We searched for the share of P replaced by Te that gave LiMgP (P-62m) a lattice parameter c of 3.95 Å, within 0.01 Å. The calculations used PBE in VASP. Runs were possible only at 0, 5.56, 11.11 and 16.67 %.

We started at 5.56 %. The result was 3.88 Å. That was too low. One run did not show which way to go, so we tried 0 %. It gave 3.85 Å. We drew a straight line through the last two results. It hit the target near 18.5 %. We ran the closest setting, 16.67 %, and got 3.95 Å. This lay within the tolerance of the target, so we stopped.